My aim was to find the share of K replaced by Rb for which the volume per atom of KBr (rock salt) comes to 39.0 Å³ with an accuracy of 0.2 Å³. I did this with PBEsol in VASP. My calculations are limited to the settings 0, 25, 50, 75 and 100 %.

The first calculation was at 50 %, and the result was 37.9 Å³. With the value too low and only one point so far, I needed a second run to see the trend. At 75 % I got 39.0 Å³. Since this lies within the tolerance, I took it as the final result and stopped.